Finding the pressure that gives Ni3Cu4 (I4/mmm) a set lattice parameter c

The lattice parameter c of Ni3Cu4 (I4/mmm) depends on the pressure. We look for the setting that gives 24.47 Å, within 0.03 Å. Each run uses PBEsol in VASP. We restrict the search to the settings we can compute, which are 0, 4, 8, 12 and 16 GPa.

At 16 GPa the calculation gives 24.05 Å.

Here pressure usually shortens the lattice parameters. Our result is too low, so 8 GPa is the sensible next step. It yields 24.31 Å.

Fit a straight line to the last two points. It predicts the target at about 3.1 GPa. At 4 GPa, the nearest setting, we obtain 24.47 Å.

This meets the target of 24.47 Å. The search ends.